### Locating the share of In replaced by Al at which ScInN2 (Cm) reaches a target density

Target: a density of 6.576 g/cm³ for ScInN2 (Cm), within 0.100 g/cm³. Variable: share of In replaced by Al. Method: PET-MAD-S 1.6+D3(BJ) in UPET. The available settings are limited to 0, 33.3, 66.7 and 100 %.

The first run, at 33.3 %, gives 5.931 g/cm³. Since the value is too low and a single run gives no direction, the next run is at 0 %. Result: 6.613 g/cm³. This is within tolerance. The search ends. Exactly 6.576 g/cm³ corresponds, by interpolation, to about 1.8 %.